### Picking from point defects in crystals that contain calcium the crystal closest to a target substitution energy

Question: which of 13 point defects in crystals that contain calcium has a substitution energy of 4.861 eV, within 0.200 eV? We calculate the substitution energy with PBEsol in Quantum ESPRESSO 7.5, one candidate at a time. Here is the change in volume per atom of each candidate, known from earlier calculations:

| candidate | crystal structure | defect | change in volume (%) |
|---|---|---|---|
| CaLa2S4 | I-42d | Na-doped, cell of 28 atoms | 0.0 |
| Ca6PtO8 | Fm-3m | S-doped, cell of 60 atoms | 2.5 |
| CaCo2As2 | I4/mmm | Cu-doped, cell of 25 atoms | 0.7 |
| CaNi2 | cubic Laves | Hf-doped, cell of 24 atoms | -1.4 |
| CaGaN | P4/nmm | O-doped, cell of 24 atoms | -0.7 |
| Ca3BN3 | P4/mmm | C-doped, cell of 28 atoms | 0.0 |
| Ca3SiO5 | R3m | Cl-doped, cell of 27 atoms | 5.6 |
| CaLi2 | cubic Laves | Na-doped, cell of 24 atoms | -0.8 |
| CaHg | CsCl type | Ga-doped, cell of 32 atoms | -0.4 |
| Ca2Mn3O8 | C2/m | Cr-doped, cell of 26 atoms | 0.4 |
| CaBr2 | Pnnm | Se-doped, cell of 24 atoms | -0.7 |
| CaSi | Cmcm | Y-doped, cell of 32 atoms | -0.7 |
| CaSiSnO5 | C2/c | Ga-doped, cell of 32 atoms | 2.2 |

Earlier results on point defects in crystals that contain calcium link the two properties. Where the change in volume per atom is larger, the substitution energy is mostly higher as well, and this guides which candidate to try.

The first crystal calculated is C-doped Ca3BN3. Result: 3.304 eV.

The value falls short. A larger change in volume per atom should help, so Cu-doped CaCo2As2, at 0.7 %. It gives 0.586 eV.

That is further off, although the change in volume per atom of Cu-doped CaCo2As2 pointed the other way. So the change in volume per atom is only a guide. The search continues. Since that is too low, we pick a crystal with a larger change in volume per atom, namely S-doped Ca6PtO8 at 2.5 %. It gives 3.968 eV.

Too low, so we go to a larger change in volume per atom: Cl-doped Ca3SiO5 (5.6 %), which gives 4.803 eV.

That matches the target of 4.861 eV, so this crystal is the one, found after four runs.